Among 13 crystals of space group P-4m2, a crystal with an elastic constant C12 of 25.81 GPa, within 6.00 GPa, is sought. Candidates are calculated one after the other with PBEsol in VASP 6.6.1. Earlier calculations provide the mean nearest-neighbour distance of every candidate, as shown below.

| candidate | mean nearest-neighbour distance (Å) |
|---|---|
| Mg2SeS | 2.4863 |
| Al3CuP2Te2 | 2.4440 |
| ZrNbO4 | 2.0580 |
| In4Sb3N | 2.6061 |
| Zn3HgSe4 | 2.4723 |
| NaTiCuN2 | 2.1100 |
| GaAlP2 | 2.3617 |
| MgCd3S4 | 2.4958 |
| GaInBiAs | 2.6285 |
| Co2IN | 2.0143 |
| AlBP2 | 2.1105 |
| YAlN2 | 2.0254 |
| MgCuO2 | 1.9533 |

Earlier results for crystals of space group P-4m2 show that those with a larger mean nearest-neighbour distance mostly have a lower elastic constant C12. This trend is used to guide the choice of candidates.

A first calculation was made for GaAlP2, giving 33.39 GPa. Since the result was too high, Al3CuP2Te2 was chosen next for its larger mean nearest-neighbour distance of 2.4440 Å. A value of 36.11 GPa was obtained. With Al3CuP2Te2, the result moved in the wrong direction, contrary to the rule of thumb. The mean nearest-neighbour distance alone is evidently not decisive, and the search was carried on. Since the result was too high, Mg2SeS was chosen next for its larger mean nearest-neighbour distance of 2.4863 Å. A value of 31.18 GPa was obtained. With this result, the crystal sought is identified, and the search is stopped.